I look for a minimum direct gap of 0.535 eV, within 0.040 eV, among 8 sheets that contain germanium. Each candidate is calculated separately with optB88-vdW in CP2K. From previous calculations, the candidates have the following mean nearest-neighbour distances:

| candidate | form | mean nearest-neighbour distance (Å) |
|---|---|---|
| Ge5Pb3Se5S3 | single layer | 2.615 |
| GeSe | single layer | 2.584 |
| Ge5Sn3Se5S3 | single layer | 2.594 |
| GeBiSbTe4 | single layer | 3.046 |
| GeSnS4 | single layer | 2.495 |
| Ge2SeS | 2 layers | 2.515 |
| GeSnBi4Te8 | single layer | 3.071 |
| GeSb2Te2S2 | single layer | 2.843 |

For sheets that contain germanium, I know from earlier results that the minimum direct gap is mostly smaller when the mean nearest-neighbour distance is larger. I pick candidates accordingly.

I begin with Ge5Sn3Se5S3 and get a minimum direct gap of 1.264 eV.

The result is above the target, so the next pick has a larger mean nearest-neighbour distance. That is GeSb2Te2S2, with 2.843 Å, and it gives 0.512 eV.

This crystal fits, which ends the search.